# A search of crystals that contain silicon for a given Debye temperature

Among 13 crystals that contain silicon, which has a Debye temperature of 525.32 K, within 10.00 K? We calculate the Debye temperature for one candidate after another with PBEsol in the unnamed code. Earlier calculations give the following values of volume per atom for the candidates.

```
candidate           volume per atom (Å³)
Zr4SiGe7 (Cm)                       17.6
La2Si2O7 (P2_1/m)                   14.6
MoSiGe (I4mm)                       14.0
ZrNbSi (P3m1)                       18.8
VMo4Si2Ge (I4/mcm)                  14.0
NiPtSi2 (Pmn2_1)                    13.4
HfRu2Si2 (I4/mmm)                   15.2
W4Si3Ge5 (Imm2)                     14.3
HfSi4C5 (I-4)                       11.3
SiC5 (P-3m1)                         7.2
Fe6Si2B (P-62m)                     10.4
HfTa3Si2 (Fmm2)                     16.3
TaNbSi2 (Immm)                      15.4
```

Earlier results for crystals that contain silicon show that those with a larger volume per atom mostly have a lower Debye temperature. This guides the choice of the next candidate.

We begin with MoSiGe and obtain 632.60 K. This result is too high. A crystal with a larger volume per atom is tried next. That is HfRu2Si2, with a volume per atom of 15.2 Å³. It gives 398.17 K. From the last two results, a linear estimate gives a volume per atom of roughly 14.5 Å³. Among the candidates left, La2Si2O7 is nearest with 14.6 Å³. The result is 411.53 K. This is too low, so a crystal with a smaller volume per atom is tried next: W4Si3Ge5, whose volume per atom is 14.3 Å³. It gives 516.43 K. The result meets the target of 525.32 K, so this is the crystal that was looked for.